For GaFe2 (P6/mmm), the pressure is adjusted until the change in volume per atom comes to −4.8 %, within 0.2 %. The change in volume per atom is calculated with PBEsol in VASP. Runs are available only at 3, 6, 9 and 12 GPa.

At 3 GPa, the first run gives −1.7 %.

The starting setting was the most extreme one available. Its value exceeded the target. Settings on the far side do not exist, so the search moved the other way. With 6 GPa, the value is −3.2 %.

A straight line through the last two runs reaches the target at about 9.2 GPa. The nearest available setting is 9 GPa. It gives −4.7 %.

The search finished after three runs. The last result is within the tolerance.